### A target density among crystals of three elements

The task is to find, among 9 crystals of three elements, a crystal with a density of 14.3 g/cm³, to within 0.4 g/cm³, calculating one candidate at a time with optB88-vdW in VASP 6.6.1.

Here is the mean atomic mass for each candidate, known before we start:

```json
[
  {"candidate": "InBN2", "structure": "R3m", "mean atomic mass (u)": 38.41},
  {"candidate": "LaRhSn3", "structure": "I4mm", "mean atomic mass (u)": 119.59},
  {"candidate": "HfGaNi", "structure": "P-62m", "mean atomic mass (u)": 102.30},
  {"candidate": "Mn3AlIr4", "structure": "Im-3m", "mean atomic mass (u)": 120.08},
  {"candidate": "LaNi2Pt3", "structure": "Cmmm", "mean atomic mass (u)": 140.26},
  {"candidate": "CaAl2Si2", "structure": "P-3m1", "mean atomic mass (u)": 30.04},
  {"candidate": "MoSeS", "structure": "P3m1", "mean atomic mass (u)": 68.99},
  {"candidate": "FeNiPt2", "structure": "Pmmm", "mean atomic mass (u)": 126.17},
  {"candidate": "AlB2N3", "structure": "Cmc2_1", "mean atomic mass (u)": 15.10}
]
```

For crystals of three elements, earlier results show that the mean atomic mass and the density mostly rise together, with a higher mean atomic mass going along with a higher density, and that guides the search. Our first pick is FeNiPt2. It comes out at 15.3 g/cm³. The value lies above the target. A crystal with a lower mean atomic mass should help, so Mn3AlIr4 (120.08 u) is next, giving 14.3 g/cm³. That matches the target of 14.3 g/cm³, so this is the crystal the search was after.